For BaAl2SnO6 (R32), the goal is a lattice parameter c of 13.507 Å within 0.010 Å, and MACE-MPA-0 calculations in MACE are used to find the pressure that achieves it. Runs were possible at 0, 1.5, 3, 4.5 and 6 GPa and at no other settings, which limits the question to these points.

Starting at 0 GPa, the calculation returns 13.701 Å. The value so far was too high. Because pressure usually shortens the lattice parameters, the next run used 3 GPa, which gave 13.573 Å.

Following a linear estimate of about 4.5 GPa from the last two runs, we take the closest available setting, 4.5 GPa, which gives 13.514 Å. The value is therefore acceptable, and the search concludes after three runs in total.

For reference, the runs discussed so far are gathered below in the sequence in which they were performed.

| pressure (GPa) | c (Å) |
|---|---|
| 0 | 13.701 |
| 3 | 13.573 |
| 4.5 | 13.514 |